**Finding the right share of Ag replaced by Na for a target effective electron mass of Ag2GeS3 (Cmc2_1)**

For Ag2GeS3 (Cmc2_1), which share of Ag replaced by Na brings the effective electron mass to 0.416 mₑ, give or take 0.010 mₑ? We find out by running PBEsol in GPAW 26.7.0. The geometries come from an earlier relaxation with r2SCAN. Keep in mind that the runs are limited to 25, 50, 75 and 100 %.

A first run at 25 % comes out at 0.190 mₑ. We started at the edge of the range and landed too low. From here the search can only go one way, so we try 50 %. This gives 0.261 mₑ. Right direction, too small a step. Going on to 75 % gives 0.315 mₑ. The direction was right, but we are not there yet. At 100 %, further on, we get 0.414 mₑ. That is within the tolerance, so the search ends here after four runs.